**Crystals that contain aluminium: locating a target formation energy**

Among 9 crystals that contain aluminium, which has a formation energy of -0.319 eV/atom, within 0.020 eV/atom? We calculate the formation energy for one candidate after another with PBE in GPAW.

Values of mean nearest-neighbour distance for the candidates, known from earlier calculations, are given in the table.

<table>
<tr><th>candidate</th><th>structure</th><th>mean nearest-neighbour distance (Å)</th></tr>
<tr><td>Al3Cu</td><td>I4/mmm</td><td>2.780</td></tr>
<tr><td>AlAu</td><td>CsCl type</td><td>2.791</td></tr>
<tr><td>Al3InP4</td><td>P3m1</td><td>2.406</td></tr>
<tr><td>Li2AlTl</td><td>Heusler</td><td>2.873</td></tr>
<tr><td>Al4As3P</td><td>P-43m</td><td>2.437</td></tr>
<tr><td>AlInSe3</td><td>R3c</td><td>2.590</td></tr>
<tr><td>AlIn2Sb3</td><td>I-4m2</td><td>2.782</td></tr>
<tr><td>LaAl2BiO6</td><td>P4/mmm</td><td>2.059</td></tr>
<tr><td>AlGaCu2Te4</td><td>I-4</td><td>2.616</td></tr>
</table>

Earlier results for crystals that contain aluminium show that those with a larger mean nearest-neighbour distance mostly have a higher formation energy. This guides the choice of the next candidate.

We begin with AlInSe3 and obtain -0.605 eV/atom.

This is too low, so a crystal with a larger mean nearest-neighbour distance is tried next: Al3Cu, whose mean nearest-neighbour distance is 2.780 Å. It gives -0.046 eV/atom.

Linear estimate from the last two points: a mean nearest-neighbour distance of about 2.687 Å. The closest remaining candidate is AlGaCu2Te4, at 2.616 Å, which gives -0.323 eV/atom.

This crystal is the one sought, and the search ends.